Among 12 crystals of space group P-3m1, we seek one whose volume per atom is 17.81 Å³ within 0.40 Å³, calculating candidates one by one with rSCAN in VASP 6.6.1. For each candidate, the mean atomic mass is available beforehand, as shown below.

```
candidate    mean atomic mass (u)
TiPdTe4                       111
CuAu2Pd3Sn6                   124
Sc3AuRh2                       90
Ba3Zr2HfO9                     61
Sc2InN3                        41
Al3Pd2                         59
MgSc2C2                        28
AlGa2N3                        35
Ba3Zr2TiO9                     52
Zr2NbO6                        41
Na2PdC2                        35
Sc2AlN3                        26
```

In earlier results for crystals of space group P-3m1, the mean atomic masses and volumes per atom have mostly risen together, a higher mean atomic mass usually meaning a larger volume per atom. The selection follows this pattern.

1. The first candidate is Ba3Zr2TiO9, whose volume per atom comes out at 14.07 Å³.
2. This is too low, so a crystal with a higher mean atomic mass is taken next: Sc3AuRh2, whose mean atomic mass is 90 u. It gives 17.58 Å³.

This crystal therefore meets the requirement, and the search is complete.